Finding the pressure that gives RbIn6Ag4 (P-6m2) a target lattice parameter c

Using VASP 6.6.1 with r2SCAN, we search for the pressure at which RbIn6Ag4 (P-6m2) has a lattice parameter c of 4.4081 Å, to within 0.0090 Å. Runs can be done at 0, 2, 4 and 8 GPa, but not at any setting in between or beyond.

At 4 GPa, the first result is 4.4789 Å. The value we have is too high, and we know that pressure usually shortens the lattice parameters. That points us to 8 GPa. This run gives 4.4064 Å. That is close enough to the target of 4.4081 Å, so the search ends after two runs.